### Search over strain along [110] under uniaxial stress for a target mean nearest-neighbour distance of Ti2N (rutile)

The mean nearest-neighbour distance of Ti2N (rutile) was to be brought to 2.0656 Å, within 0.0010 Å, by choice of the strain along [110] under uniaxial stress. The runs used r2SCAN-L in VASP 6.6.1. The set of settings was fixed in advance at -1.5, -0.75, 0, +0.75 and +1.5 %, so runs could be made at these values only.

A first run at -1.5 % gave 2.0570 Å.

With the value so far too low, the search moved to the side indicated by the physics, because stretching a crystal usually moves its atoms apart. The run at -0.75 % gave 2.0652 Å.

That met the target of 2.0656 Å within the tolerance, so the search stopped.